A density of states near the Fermi level of 0.382 states/eV per atom, within 0.020 states/eV per atom, is sought among 10 crystals that contain sulfur, calculating the candidates one by one with PBEsol in CP2K 2026.2. The crystal structures had been relaxed beforehand with rev-vdW-DF2. Each candidate's mean atomic mass, known beforehand, is given below.

| candidate | structure | mean atomic mass (u) |
|---|---|---|
| Ba2Ge2Se3S3 | C2/m | 75 |
| ZrReTe2S2 | P-6m2 | 99 |
| TaReSe2S2 | P-6m2 | 98 |
| TiW2Se3S3 | P3m1 | 83 |
| Ge2Pb2Se3S3 | C2/m | 89 |
| TaWS4 | P-6m2 | 82 |
| TaReSe2S2 | P3m1 | 98 |
| ZrNbVS6 | P3m1 | 47 |
| TiReSe2S2 | P-6m2 | 76 |
| VReSe2S2 | P-6m2 | 77 |

In crystals that contain sulfur, as earlier results show, the density of states near the Fermi level mostly rises with the mean atomic mass, being higher where the mean atomic mass is higher, and the choice follows this.

The search starts with Ba2Ge2Se3S3, which gives 0.206 states/eV per atom.

The result is too low, which points to a higher mean atomic mass. The next candidate is therefore TiW2Se3S3, with a mean atomic mass of 83 u, and it gives 0.339 states/eV per atom.

The last two results, joined by a straight line, point to a mean atomic mass of about 86 u. Of the remaining crystals, Ge2Pb2Se3S3, with 89 u, is closest and gives 0.384 states/eV per atom.

The result meets the target of 0.382 states/eV per atom within the tolerance, so this is the crystal sought.